Using PBEsol in the unnamed plane-wave code, I searched 12 crystals of space group R3m that contain phosphorus for a longitudinal speed of sound of 8.088 km/s, within 0.100 km/s, one calculation at a time.

Each candidate's mean atomic mass was available before the search:

```
candidate    mean atomic mass (u)
Ga4In3P7                    60.01
Al4SbAsP2                   45.82
In4SbP3                     84.25
Al5AsP3N                    31.68
GaIn6P7                     69.68
Ga5AsP3N                    53.05
Al5Sb3P2                    56.21
Al3GaSb3P                   68.37
Ga2In3As3P2                 77.06
In5AsP3N                    75.60
VWPC                        69.44
AlB4As2P3                   31.30
```

For crystals of space group R3m that contain phosphorus, earlier results show a clear tendency: a higher mean atomic mass mostly comes with a lower longitudinal speed of sound. I let this guide the choice.

I began with In5AsP3N and got 4.519 km/s. The result is below the target, so I picked AlB4As2P3, whose mean atomic mass is lower at 31.30 u. It gives 8.147 km/s. This is the crystal I was looking for, and the search ends after two runs.